We seek the biaxial strain in the (001) plane at which AlGa2As3 (Imm2) has a minimum direct gap of 0.99 eV, to within 0.01 eV. The answer comes from PBE+D3(BJ) calculations run in VASP 6.6.1. The crystal structures were relaxed beforehand with r2SCAN. No settings other than -1.5, -0.75, 0, +0.75 and +1.5 % can be run.

Starting at +1.5 %, the calculation returns 0.74 eV. The opening run, at an outermost setting, returned a value below the target. All remaining candidates lie on one side of it. The search continues with 0 %, which gives 0.95 eV. Since the last step fell short, the setting is pushed further to -0.75 %. The result is 0.99 eV. The target of 0.99 eV is thus met within the tolerance. The search ends after three runs.